We searched 10 crystals of space group P-43m for a Debye temperature of 305.99 K within 10.00 K, running PBEsol in the unnamed plane-wave code on one candidate at a time.

Values of volume per atom for all candidates were already available from earlier calculations:

| candidate | volume per atom (Å³) |
|---|---|
| YSc3Pt4Bi4 | 22.887 |
| TaCu3Te4 | 25.127 |
| Si3Sn5 | 28.797 |
| Al4Sb3As | 27.497 |
| Ti4Co4SbAs3 | 14.737 |
| Si5Ge3 | 20.938 |
| Be4Te3O | 17.267 |
| ZnCd3Se4 | 26.561 |
| La4Pt4BiSb3 | 26.087 |
| Zn3GaN4 | 11.502 |

Among crystals of space group P-43m, earlier results had shown that the Debye temperature was mostly lower where the volume per atom was larger. We used this to pick candidates. For the first candidate, Be4Te3O, the Debye temperature came out as 381.90 K. The result was above the target, so Si5Ge3 came next, at a larger volume per atom of 20.938 Å³. It gave 483.38 K. For Si5Ge3, the value went the wrong way, which showed that the volume per atom was not the only factor. We carried on. Since the result was too high, we chose Si3Sn5, with a larger volume per atom of 28.797 Å³. It gave 274.02 K. A linear estimate from the last two results gave a volume per atom of about 27.597 Å³. The closest remaining candidate was Al4Sb3As (27.497 Å³), which gave 301.01 K. This was the crystal being looked for, and the search ended there.